## Adjusting the biaxial strain in the (0001) plane to bring BN (wurtzite) to a target in-plane stress

The task is to find the biaxial strain in the (0001) plane for which the in-plane stress of BN (wurtzite) equals 10.206 GPa, allowing 3.000 GPa. Runs are done with PBE in GPAW 26.7.0. Calculations are limited to the settings -2.4, -1.2, +1.2 and +2.4 %.

The first calculation, at −1.2 %, comes out at −13.352 GPa. As the value is too low and more stretching needs more tensile stress, the search moves to +2.4 %. This gives 22.544 GPa. The last two runs, joined by a straight line, meet the target at roughly +1.2 %. Using +1.2 %, the nearest available, gives 11.929 GPa. This is close enough to 10.206 GPa, so the search ends here, after three runs.